### Strain along [0001] under uniaxial stress required for a target mean nearest-neighbour distance in Li2Mg4CoAu (R-3m)

Calculations with MACE-MPA-0 in MACE determine the strain along [0001] under uniaxial stress at which the mean nearest-neighbour distance of Li2Mg4CoAu (R-3m) comes to 2.756 Å, within 0.002 Å. The available settings are limited to -2.4, -1.2, 0, +1.2 and +2.4 %.

The search starts at 0 %, which gives 2.744 Å. So far the value was too low. The next setting, +2.4 %, lies on the side indicated by the fact that stretching a crystal usually moves its atoms apart. Its result was 2.762 Å. A linear estimate from the last two results puts the target near +1.6 %. The closest setting is +1.2 %, which gives 2.757 Å. The target of 2.756 Å is met within the tolerance, and the search is complete.